### Locating a crystal with a chosen elastic constant C12 among crystals of three elements

Among 13 crystals of three elements, we look for one with an elastic constant C12 of 17 GPa, within 3 GPa, calculating the elastic constant C12 with optB88-vdW in CP2K for one candidate at a time. Earlier calculations give the volume per atom for every candidate, as summarised in the following table.

```
candidate	volume per atom (Å³)
GaAlP2 (P-4m2)	20.9
HfSnS4 (P-3m1)	22.9
WMoSe4 (P-6m2)	21.5
Al2PN (P3m1)	15.3
Y2Ge2Te5 (P-3m1)	32.2
La2WS6 (R-3)	22.3
BiSbBr6 (R3)	35.4
TiTaC2 (P4/mmm)	10.7
ReSnS4 (P-6m2)	20.8
Hf3Te5Se (R3)	30.9
TiSeS (P3m1)	21.0
Sc2Te2Se (R-3m)	28.1
HfPdSn (half-Heusler)	21.7
```

In earlier results for crystals of three elements, candidates with a larger volume per atom mostly had a lower elastic constant C12, so we let the volume per atom steer the search.

1. The first candidate is Al2PN, with an elastic constant C12 of 68 GPa.
2. Since the value is too high, the next candidate should have a larger volume per atom. We chose HfSnS4, with 22.9 Å³, and found 30 GPa.
3. A straight line through the last two results puts the target at a volume per atom of about 25.5 Å³. Of the candidates left, Sc2Te2Se comes nearest, with 28.1 Å³, and it gives 21 GPa.
4. Drawing a straight line through the last two points, we expect the target at a volume per atom of roughly 30.4 Å³. Hf3Te5Se, at 30.9 Å³, is the nearest of those remaining and gives 18 GPa.

This is within the tolerance of the target value, so this crystal is the one we were looking for, found after four runs.